We sought which of 10 crystals of space group Imm2 has a density of 3.78 g/cm³, within 0.08 g/cm³, calculating the density one candidate at a time with PBEsol in Quantum ESPRESSO 7.5. The mean atomic mass of each candidate, which was already known, is listed in the following table.

| candidate | mean atomic mass (u) |
|---|---|
| Al5P4N | 27.3 |
| GaIn2P3 | 65.4 |
| Si3GeSn2 | 65.7 |
| In2BAsN2 | 57.2 |
| Al3As2N | 40.8 |
| GaIn4Sb3P2 | 95.6 |
| Si2Ge2PbC | 70.1 |
| NaTi2O4 | 26.1 |
| Sc2Al2GaSb5 | 82.2 |
| ZnCd2S3 | 64.4 |

Since earlier results for crystals of space group Imm2 show that a higher mean atomic mass mostly goes with a higher density, the candidates are chosen with this in mind.

For the first candidate, NaTi2O4, the calculation gives 3.61 g/cm³.

With the result below the target, we turned to Al5P4N, whose mean atomic mass of 27.3 u is higher, and found 2.52 g/cm³.

Contrary to the rule of thumb, the result for Al5P4N moved away from the target, which shows that the mean atomic mass alone does not determine the outcome. As the result is too low, ZnCd2S3 was taken next because of its higher mean atomic mass, 64.4 u, and it gives 4.69 g/cm³.

On a linear estimate from the two most recent results, the target corresponds to a mean atomic mass near 48.8 u. The closest remaining candidate is Al3As2N, at 40.8 u. Its result is 3.81 g/cm³.

This crystal is therefore the one that was looked for, and the search ends after four runs.